Goal: a mean nearest-neighbour distance of 2.5294 Å ± 0.0300 Å among 10 crystals of space group P4/mmm. Candidates are calculated one by one (CHGNet 0.3.0, the chgnet package).

The table gives the known mean atomic mass for every candidate.

```
candidate  mean atomic mass (u)
TiGa5Co                   65.06
CoNi                      58.81
AuPt                     196.03
SnPbTe2                  145.28
AlBBi2O6                  55.17
HfMoSe4                   98.39
KRuSn2O6                  47.36
CaHf2W2S6                 87.01
BaCaNb2O6                 45.92
AuPd                     151.69
```

For crystals of space group P4/mmm, earlier results link a higher mean atomic mass mostly to a larger mean nearest-neighbour distance. The next candidate is picked accordingly.

The first candidate is AlBBi2O6, with a mean nearest-neighbour distance of 1.9004 Å. Too low, hence SnPbTe2, with mean atomic mass 145.28 u, which is higher. It gives 3.2434 Å. Linear estimate from the last two results: mean atomic mass about 97.37 u. Closest remaining: HfMoSe4 at 98.39 u, result 2.7933 Å. A straight line through the last two results puts the target at a mean atomic mass of about 70.90 u. Nearest among those left is TiGa5Co (65.06 u), which gives 2.5429 Å. So this crystal is the one sought.